The aim was a strain normal to the plane of -1.2 % for ZnSe (zinc blende), within 0.2 %, by varying the biaxial strain in the (001) plane. Calculations used AM05 in SIESTA. Only -2, -1, +1 and +2 % are available as settings for the runs.

At -1 %, the result is 1.2 %. The current result is too high. Because a crystal that is stretched in a plane usually gets thinner across it, the search moved to +2 %, which gave -2.4 %. A straight line through the last two runs points to about +1.0 %. The run at +1 %, the nearest setting, gives -1.2 %. This lies within the tolerance, which ends the search after three runs.

We list the runs in the table below. They appear in the order in which they were made.

```json
[
  {"strain (%)": -1, "normal strain (%)": 1.2},
  {"strain (%)": 2, "normal strain (%)": -2.4},
  {"strain (%)": 1, "normal strain (%)": -1.2}
]
```